The biaxial strain in the (001) plane is varied until the in-plane stress of RbBr (rock salt), calculated with PBEsol in GPAW 26.7.0, lies within 0.06 GPa of -0.66 GPa. Calculations are available only at -1.6, -0.8, +0.8 and +1.6 %.

Starting at -0.8 %, the value is -0.32 GPa. So far the result is too high, and more stretching needs more tensile stress. The search therefore continues with -1.6 %, giving -0.67 GPa. The result is within the tolerance, and no further run is needed. Interpolation between the runs puts exactly -0.66 GPa at about -1.577 %.